Using Quantum ESPRESSO 7.5 with PBE, we change the pressure for Al3Co2CuW2 (Pmmm) until its lattice parameter b lies within 0.0040 Å of 3.9638 Å. The available settings are 0, 4, 8 and 12 GPa, and no others.

The run at 0 GPa comes first and returns 3.9924 Å. The current result is too high. Because pressure usually shortens the lattice parameters, the step goes to 8 GPa. It gives 3.9399 Å. A straight line through the last two results points to roughly 4.4 GPa. We take 4 GPa, the nearest setting available, and get 3.9650 Å. That meets the target 3.9638 Å within the tolerance. Search complete after three runs.